Setting the heat capacity at 300 K of TiSi2 (Fddd) by way of the pressure

At which pressure does the heat capacity at 300 K of TiSi2 (Fddd) reach 21.1 J/(K·mol of atoms), within 0.1 J/(K·mol of atoms)? Calculations with PBEsol in VASP should answer this. The available settings are 0, 4, 8 and 12 GPa, and no others.

At 8 GPa, the result is 21.3 J/(K·mol of atoms). That is too high. One run alone does not tell which way to go, so the next is at 4 GPa. It gives 21.5 J/(K·mol of atoms). The last two runs, joined by a straight line, point to about 12.0 GPa. So the next run is at 12 GPa, the nearest setting available, and it gives 21.0 J/(K·mol of atoms). That is within the tolerance, so the search stops here.

Here are the runs from this text, listed in order.

| pressure (GPa) | isobaric heat capacity at 300 K (J/(K·mol of atoms)) |
|---|---|
| 8 | 21.3 |
| 4 | 21.5 |
| 12 | 21.0 |